We sought the pressure at which the basal-plane lattice thermal conductivity at 300 K of GaAlN2 (P3m1) reaches 236 W/(m K) within 3 W/(m K), using PBEsol calculations in VASP. Calculations are available only at the following settings: 0, 3, 6, 9 and 12 GPa.

We began at 0 GPa, which yields 194 W/(m K). The first run used the extreme setting and returned a value that was too low. This left settings on a single side of it, of which 3 GPa was tried next. The result was 210 W/(m K). Drawing a straight line through the two most recent runs gives an estimate of about 7.9 GPa. The nearest setting available is 9 GPa, which yields 236 W/(m K). The tolerance is thus satisfied, and the search terminates after three runs.

For reference, all calculations are collected below in the sequence in which they were carried out.

\begin{tabular}{lr}
\hline
pressure (GPa) & basal-plane lattice thermal conductivity at 300 K (W/(m K)) \\
\hline
0 & 194 \\
3 & 210 \\
9 & 236 \\
\hline
\end{tabular}